The strain along [010] under uniaxial stress is sought at which the volume per atom of ZrHfNb2O8 (Pm) reaches 11.266 Å³, within 0.004 Å³. This is answered by calculations with PET-MAD-S 1.6 in UPET. Calculations can be carried out at -0.5, 0, +0.5 and +1 %, and at no other settings.

At 0 %, a first value of 11.288 Å³ is obtained.

−0.5 % is chosen next. The reason is that the current value is too high and stretching a crystal usually gives it more volume. The run at −0.5 % gives 11.267 Å³.

The tolerance is met, so no further runs are needed.